## Search among crystals that contain silicon for a given basal-plane Drude plasma energy

Task: among 12 crystals that contain silicon, find one with a basal-plane Drude plasma energy of 3.6 eV (tolerance 0.1 eV). Method: PBEsol, in VASP, one candidate per run.

Values of Fermi velocity from earlier calculations are as follows.

| candidate | structure | mean Fermi velocity (×10⁵ m/s) |
|---|---|---|
| Nb2Si | CdI2 type | 5.73 |
| HfWSi | P3m1 | 3.52 |
| AuPdSiSb | P3m1 | 8.35 |
| WSiC2 | R3m | 3.43 |
| TiMoSi | P3m1 | 3.11 |
| WSiGe2 | P-4m2 | 3.06 |
| TaSiN2 | P3m1 | 2.08 |
| VMoSiC | P3m1 | 2.49 |
| ZrMoSi2 | R-3m | 3.49 |
| ZrTaSi2 | P4/mmm | 4.45 |
| ZrSiC2 | P4/mmm | 6.96 |
| IrRuSiGe | P4mm | 4.99 |

Among crystals that contain silicon, a higher Fermi velocity has mostly gone with a higher basal-plane Drude plasma energy in earlier results. The choice of candidate follows this trend. First, WSiGe2. Result: 3.9 eV. Too high. Next candidate, lower in Fermi velocity: VMoSiC (2.49 ×10⁵ m/s), with 3.8 eV. Too high, so a crystal with a lower Fermi velocity is next: TaSiN2, with Fermi velocity 2.08 ×10⁵ m/s. It gives 3.7 eV. This crystal is the one sought, and the search ends.